Matching a wanted density within crystals that contain nitrogen

The task is to pick out, from 11 crystals that contain nitrogen, one with a density of 6.034 g/cm³ within 0.200 g/cm³. The candidates are calculated singly with PBE in VASP.

The table gives the known mean atomic mass of each candidate.

\begin{tabular}{lrr}
\hline
candidate & structure & mean atomic mass (u) \\
\hline
TaMo5N6 & P-6m2 & 62.06 \\
AlGa6InN8 & P-42m & 42.01 \\
Y2AlInN4 & Cm & 46.96 \\
HfTi2N3 & C2/c & 52.71 \\
Zr2HfTiN4 & Cmmm & 58.10 \\
Sc6GaIn2N9 & P-31m & 38.62 \\
Ba3CaN2O & P4/mmm & 70.87 \\
AlGaIn2N4 & I-42m & 47.80 \\
Hf3TiC2N2 & P4mm & 79.42 \\
Al3GaIn2N6 & P3m1 & 38.70 \\
VMo2N3 & Pmn2\_1 & 47.48 \\
\hline
\end{tabular}

For crystals that contain nitrogen, past results suggest that a higher density usually comes with a higher mean atomic mass. We pick candidates with that in mind.

Starting with Zr2HfTiN4, we get a density of 8.412 g/cm³. Too high. Going to a lower mean atomic mass, we tried AlGa6InN8 (42.01 u) and got 5.764 g/cm³. A straight line through the last two results puts the target at a mean atomic mass of about 43.65 u. Of the candidates left, Y2AlInN4 comes closest, with 46.96 u, and it gives 5.919 g/cm³. So this is the crystal we were looking for, and the search ends after three runs.